### Young's modulus across crystals of space group P4/mmm that contain oxygen: finding a crystal with a set value

The task is to find, among 13 crystals of space group P4/mmm that contain oxygen, a crystal whose Young's modulus is 256.1 GPa within 6.0 GPa. Each candidate is computed in turn with MACE-MPA-0 in MACE. Before starting, we collect the mean nearest-neighbour distance of each candidate from earlier calculations in a table.

```
candidate,mean nearest-neighbour distance (Å)
ZnCuO2,2.128
CsKNb2O6,2.227
La2AlNiO6,2.070
CsLiNb2O6,2.204
Ba3HfSn2O9,2.264
Ba2VSbO6,2.187
Ba4Sn5PbO15,2.254
CsNaNb2O6,2.211
NaLaNb2O6,2.178
RbLaGe2O6,2.090
Ba2MoPbO6,2.245
ReWO6,1.899
BaCdO2,2.587
```

Since earlier results for crystals of space group P4/mmm that contain oxygen show that a larger mean nearest-neighbour distance mostly comes with a lower Young's modulus, the mean nearest-neighbour distance serves as a guide.

1. We begin with Ba3HfSn2O9 and obtain 216.4 GPa.
2. As the value falls short of the target, the next candidate should have a smaller mean nearest-neighbour distance. This is Ba2VSbO6, at 2.187 Å, which gives 183.2 GPa.
3. Contrary to expectation, Ba2VSbO6 takes us further from the target, a sign that mean nearest-neighbour distance is not all that counts. We continue searching. As the value falls short of the target, the next candidate should have a smaller mean nearest-neighbour distance. This is La2AlNiO6, at 2.070 Å, which gives 257.5 GPa.

Since this crystal meets the target, the search is complete after three runs.